Finding the biaxial strain in the (100) plane at which Cd4TeSeS2 (Amm2) reaches a set density

I want the biaxial strain in the (100) plane at which Cd4TeSeS2 (Amm2) has a density of 5.19 g/cm³, to within 0.01 g/cm³. The runs are r2SCAN calculations in VASP. Runs are possible at -1.6, -0.8, 0, +0.8 and +1.6 % only, so I have to work with those points.

Run 1, at 0 %, gives 5.23 g/cm³. Stretching a crystal usually lowers its density. With the current value too high, that points me to +0.8 %, and the run there gives 5.19 g/cm³. Close enough to 5.19 g/cm³. I stop the search after two runs.